Search over biaxial strain in its plane for a target electron affinity in Sb2SeSI2 (single layer)

Using GPAW with PBEsol+D3(BJ), we look for the biaxial strain in its plane at which the electron affinity of Sb2SeSI2 (single layer) comes to 4.31 eV, to within 0.01 eV. Before the calculations, each structure was relaxed with PBE+D3(BJ). At settings other than -3, -1.5, 0, +1.5 and +3 %, no runs can be done.

Starting at 0 % yields 4.19 eV.

That is too low, and one run does not show which way to go, so a second run follows at -3 %. It gives 4.11 eV.

Drawing a straight line through the last two points puts the target near +4.5 %, so +3 % comes next and gives 4.31 eV.

The target of 4.31 eV is met within the tolerance, and the search is complete after three runs.

The table gives every run in order of execution.

\begin{tabular}{lr}
\hline
strain (\%) & electron affinity (eV) \\
\hline
0 & 4.19 \\
-3 & 4.11 \\
3 & 4.31 \\
\hline
\end{tabular}